### Finding the biaxial strain in the (111) plane that gives Ni3Ge (Cu3Au type) its target Fermi velocity

We want the biaxial strain in the (111) plane at which the Fermi velocity of Ni3Ge (Cu3Au type) comes to 1.540 ×10⁵ m/s, give or take 0.008 ×10⁵ m/s. Calculations with r2SCAN in the unnamed plane-wave code should tell us. For this study, runs are limited to -4.5, -3, -1.5 and 0 %, with nothing in between.

The first run, at -4.5 %, gives 1.744 ×10⁵ m/s. Too high at the very first setting, which was already at the edge of the range. So the search can only continue on one side, and -3 % is the next stop. It returns 1.624 ×10⁵ m/s. A straight line through the last two runs reaches the target at about -1.9 %. The nearest available setting is -1.5 %, which gives 1.555 ×10⁵ m/s. Right direction, not enough distance. The next run is further on, at 0 %, and gives 1.517 ×10⁵ m/s. Between -1.5 % and 0 % the result crosses 1.540 ×10⁵ m/s, but there is no setting in between, and neither end is close enough. We report -1.5 %, which gives 1.555 ×10⁵ m/s. A linear estimate places the target near -0.9 %.